**Screening crystals of space group P1 for a given density**

Among 13 crystals of space group P1, one is sought whose density equals 2.267 g/cm³ to within 0.200 g/cm³. Calculations with PBEsol in VASP are made for a single candidate at a time.

The table below lists the known mean atomic mass of each candidate.

```
candidate      mean atomic mass (u)
BaTiO3                           47
Ge8S7                            54
Al2SbP3                          45
KSnBr5                           80
Al6InTlB2BiN9                    42
K2GaCl6                          40
Sn2PbSb4                        133
PbTeI6                          137
Si                               28
InP4                             48
Ni11Si4                          51
In2SbAs                         107
Hf8Si13                          85
```

Previous results show a tendency, within crystals of space group P1, for a higher mean atomic mass to go with a higher density. This informs the order in which candidates are examined. BaTiO3 is taken first, and its density is 5.985 g/cm³. With the value above the target, a candidate with a lower mean atomic mass is needed, and Si (28 u) gives 2.312 g/cm³. With this the search is complete after two runs: this is the crystal required.